The target is a minimum direct gap of 4.319 eV ± 0.200 eV. Among 11 crystals that contain silicon, candidates are calculated one by one using GLLB-SC (GPAW 26.7.0). Structural relaxation was performed with PBE before the property calculations. The mean atomic mass of each candidate is known beforehand and listed below.

```
candidate	mean atomic mass (u)
Si6GeSn (Cm)	45.0
SiO2 (rutile)	20.0
Ge2SiN4 (P2_1/m)	32.8
SiGe2PbS5 (Cm)	60.1
Si4SnC5 (Cm)	29.1
Si3Ge3N8 (Pm)	29.6
Si3SnO8 (C2/m)	27.6
TiSi2O6 (C2)	22.2
TiSi2O6 (C222)	22.2
HfSi3O8 (C2/m)	32.6
OsSi (P2_13)	109.2
```

Candidates are ordered using a trend found earlier for crystals that contain silicon, in which a higher mean atomic mass mostly goes with a smaller minimum direct gap.

1. Initial candidate: Si6GeSn, with 0.965 eV.
2. The last value lies below the target. Moving to a lower mean atomic mass, SiO2 (20.0 u) is calculated, and 8.234 eV is obtained.
3. Linear estimate: mean atomic mass of about 33.5 u. Among the remaining candidates, Ge2SiN4 (32.8 u) is nearest and yields 4.358 eV.

This crystal meets the criterion. The search ends after three runs.